Ba2ZrSnO6 (Fm-3m): biaxial strain in the (001) plane needed for a given band gap

The biaxial strain in the (001) plane is sought at which the band gap of Ba2ZrSnO6 (Fm-3m) comes to 3.77 eV, to within 0.03 eV. Runs use PBE with GPAW. The entries for this crystal cover -1, 0, +1 and +2 % and no other settings.

A first calculation at 0 % yields 3.70 eV. This is too low, and one run does not show which way to go, so a second run is made at +2 %. It gives 3.37 eV. The change moved away from the target. A run on the other side, at -1 %, gives 3.85 eV. Neither -1 % nor 0 %, two neighbouring settings, gives a result within the tolerance, although the target of 3.77 eV lies between them. Setting 0 % is closer, with 3.70 eV. The target would be reached at about -0.5 % on a straight line between the two.